Crystals that contain nitrogen: selection by maximum zone-centre phonon frequency without LO shift

This entry seeks a crystal with a maximum zone-centre phonon frequency without LO shift of 693.5 cm⁻¹, within 20.0 cm⁻¹, among 11 crystals that contain nitrogen. Each candidate is calculated in turn with PBEsol, using VASP.

The mean nearest-neighbour distance of each candidate is known from earlier calculations and is listed below.

\begin{tabular}{lrr}
\hline
candidate & structure & mean nearest-neighbour distance (Å) \\
\hline
TiZnN2 & P3m1 & 1.97 \\
ZrSi5N8 & F-43m & 1.86 \\
YScIn2N4 & P4mm & 2.26 \\
Al3NiN & Pm-3m & 2.10 \\
Li9P2N & R-3m & 2.18 \\
HfGe5N8 & R-3m & 1.94 \\
TaN & I4\_1md & 2.21 \\
YAl2N3 & P-3m1 & 2.14 \\
Ba2IN & R-3m & 3.01 \\
CuPN2 & I-42d & 1.76 \\
ScAl3N4 & P3m1 & 1.92 \\
\hline
\end{tabular}

For crystals that contain nitrogen, earlier calculations indicate that the maximum zone-centre phonon frequency without LO shift is mostly lower where the mean nearest-neighbour distance is larger. The selection of candidates follows this trend. Li9P2N is taken first. Its maximum zone-centre phonon frequency without LO shift is 668.7 cm⁻¹. The value lies below the target, so YAl2N3, whose mean nearest-neighbour distance of 2.14 Å is smaller, is calculated next, giving 712.2 cm⁻¹. That result is within the tolerance, and this crystal is therefore the one sought.